Which strain along [001] under uniaxial stress gives SiO2 (C222_1) a band gap of 5.449 eV, within 0.004 eV? Calculations with PBEsol in GPAW will tell us. Here the choice is fixed in advance: a run is possible at 0, +1, +2 and +3 % and at no other setting.

At 0 %, the first calculation comes out at 5.542 eV. Look at where we started: an end of the range, and the value was already too high. Only one direction is left, so we go to +1 %, which gives 5.510 eV. A straight line through the last two runs hits the target at about +2.9 %. The nearest available setting is +3 %, and there we get 5.452 eV. Here the result is inside the tolerance, and the search is done after three runs.